A search of crystals of space group P6_3/m for a given maximum zone-centre phonon frequency without LO shift

Goal: a maximum zone-centre phonon frequency without LO shift of 852 cm⁻¹, within 40 cm⁻¹, among 8 crystals of space group P6_3/m. Candidates are run singly with PBE in Quantum ESPRESSO.

The candidates, with their known mean atomic mass:

| candidate | mean atomic mass (u) |
|---|---|
| Si3N4 | 20 |
| Ge3N4 | 39 |
| LaI3 | 130 |
| SiSb2O7 | 38 |
| LaCl3 | 61 |
| Sn3N4 | 59 |
| LaBr3 | 95 |
| SiAs2O7 | 29 |

In earlier results for crystals of space group P6_3/m, the mean atomic mass and the maximum zone-centre phonon frequency without LO shift mostly move in opposite directions. A candidate with a higher mean atomic mass is therefore expected to have a lower maximum zone-centre phonon frequency without LO shift.

Candidate one, SiAs2O7, yields 1029 cm⁻¹.

The value is too high. Ge3N4, whose mean atomic mass is higher at 39 u, gives 868 cm⁻¹.

The result lies within the tolerance, so the search stops at this crystal.